### Which biaxial strain in the (001) plane gives Ga2AsP (P-4m2) the in-plane stress we want?

At which biaxial strain in the (001) plane does the in-plane stress of Ga2AsP (P-4m2) reach 1.83 GPa, within 0.20 GPa? I answer this with PBE calculations in VASP 6.6.1. I can only run the calculations at -1.6, -0.8, +0.8 and +1.6 %, so the answer must be picked from these settings.

My first run, at −0.8 %, gives −0.99 GPa.

The current result is too low. I use the fact that more stretching needs more tensile stress to choose the side, and run +1.6 %. The result is 1.82 GPa. The target is met at +1.6 % with 1.82 GPa, and I stop after two runs.